**Finding the biaxial strain in the (001) plane that gives Y2GeO5 (C2/c) a wanted mean nearest-neighbour distance**

Here we search for the biaxial strain in the (001) plane that gives Y2GeO5 (C2/c) a mean nearest-neighbour distance of 1.9141 Å, within 0.0005 Å, using PET-OMAD-S in UPET 0.3.1. Keep in mind that runs can be done at -0.8, 0, +0.8 and +1.6 % and nowhere in between.

At 0 %, the first result is 1.9178 Å.
Because stretching a crystal usually moves its atoms apart, a value that is too high points to −0.8 %. That run gives 1.9143 Å.
This meets the target within the tolerance, and the search ends.